## Identifying a crystal of suitable volume per atom among crystals of two elements

The search covers 11 crystals of two elements and seeks a volume per atom of 11.36 Å³, within 0.20 Å³. The volume per atom of each candidate is calculated separately with EAM in LAMMPS.

Each candidate's mean atomic mass is known in advance and appears in the following table.

| candidate | structure | mean atomic mass (u) |
|---|---|---|
| TiAu | P-3m1 | 122 |
| TiAg3 | Imm2 | 93 |
| Cu2Ag | P-3m1 | 78 |
| Ta3Pt | Pm-3n | 184 |
| TaCu | R-3m | 122 |
| Au4Pt | R-3m | 197 |
| Fe2Co | Fmmm | 57 |
| AlPb | C2/m | 117 |
| AuPt2 | C2/c | 196 |
| Cu3Pb | R-3m | 99 |
| Fe3Pd | C2/m | 68 |

For crystals of two elements, earlier results indicate that the mean atomic mass and the volume per atom mostly rise together: a higher mean atomic mass tends to accompany a larger volume per atom. The choice of candidates follows this.

1. The search starts with Fe3Pd, whose volume per atom comes out as 12.61 Å³.
2. Because the result is too high, Fe2Co is calculated next. Its mean atomic mass of 57 u is lower, and it yields 11.48 Å³.

This crystal matches the target 11.36 Å³, so the search stops here after two runs.